The question here is at which biaxial strain in the (001) plane the volume per atom of BaS2 (C2/c) reaches 27.459 Å³, within 0.030 Å³. Calculations with PET-OMAD-S+D3(BJ) in UPET answer it. One thing to be aware of is that the setting cannot be varied freely. Runs are possible at 0, +1, +2 and +3 % and at no other values.

At 0 %, the starting point, the result is 27.225 Å³.
The current result is too low, and stretching a crystal usually gives it more volume. Putting those two together, the next setting to try was +2 %. It gave 27.684 Å³.
A straight line through the last two runs reaches the target at about +1.0 %. The nearest setting available is +1 %, which gives 27.466 Å³.
This is close enough to the target of 27.459 Å³, and the search ends after three runs.